# Finding the biaxial strain in the (001) plane that gives SiCN2 (Pmn2_1) a chosen volume per atom

This search concerns SiCN2 (Pmn2_1). We want its volume per atom to come to 9.25 Å³, within 0.02 Å³, by choosing the biaxial strain in the (001) plane. Each setting is calculated with PBEsol in VASP. The calculations can be done only at 0, +1, +2 and +3 %.

The first setting tried is 0 %. It yields 8.94 Å³.

The last result was too low. The next step follows from the fact that stretching a crystal usually gives it more volume. We therefore try +2 %. The run gives 9.15 Å³.

The last two runs give a linear estimate of about +3.0 %. The nearest available setting is +3 %. There we get 9.25 Å³.

This result matches 9.25 Å³ within the tolerance. So the search is complete.

Here are all of these runs in one table. The first row is the earliest run.

```
strain (%)  volume per atom (Å³)
0                           8.94
2                           9.15
3                           9.25
```